At what biaxial strain in the (0001) plane does the volume per atom of Ga2InSbAs2 (P3m1) come to 27.71 Å³, to within 0.09 Å³? I looked for it with PBEsol, run in GPAW 26.7.0. I can only run it at 0, +1.5, +3 and +4.5 %.

The first run, at 0 %, gives 26.57 Å³. Right now the value is too low. Since stretching a crystal usually gives it more volume, I moved to +3 %. The value there is 27.72 Å³. That result meets the target within the tolerance. No further runs are needed.